Using UPET with PET-MAD-S 1.6, we calculate the density of one candidate at a time until one of the 11 crystals that contain silver comes within 0.200 g/cm³ of 6.805 g/cm³. For every candidate we already know the mean atomic mass, as the following table shows.

| candidate | mean atomic mass (u) |
|---|---|
| NaSc2AgTe4 (P4/mmm) | 91.4 |
| Cu3AgGe4P4S4 (R3m) | 52.6 |
| La2TlCdAg4 (P4/mmm) | 128.3 |
| Sr2Ag2SbAs (P-6m2) | 97.9 |
| Al2CuAg (Imm2) | 56.3 |
| Rb2AgBiF6 (Fm-3m) | 60.2 |
| AgBiF4 (Pmn2_1) | 65.5 |
| CuAg5Ge2 (Pm) | 93.5 |
| CdAg (P-3m1) | 110.1 |
| ZnAg2SiH8 (P3m1) | 26.4 |
| CuAgSn8 (C222) | 112.1 |

Earlier results for crystals that contain silver show that those with a higher mean atomic mass mostly have a higher density. We use this to guide the choice.

We begin with Rb2AgBiF6, which gives 5.048 g/cm³. We fell short, so next comes NaSc2AgTe4, whose mean atomic mass of 91.4 u is higher. Its result is 5.629 g/cm³. To bring the result up, we pick a crystal with a higher mean atomic mass, namely CdAg at 110.1 u. The calculation gives 9.653 g/cm³. A straight line through the last two results puts the target at a mean atomic mass of about 96.9 u. Of the candidates left, Sr2Ag2SbAs comes nearest, with 97.9 u, and it gives 6.078 g/cm³. After four runs, the search ends without a match. The results so far, together with the rule that guided the search, place the wanted crystal at a mean atomic mass between 97.9 u and 110.1 u, but none of the untried candidates falls in that range. The closest result was that of Sr2Ag2SbAs, at 6.078 g/cm³.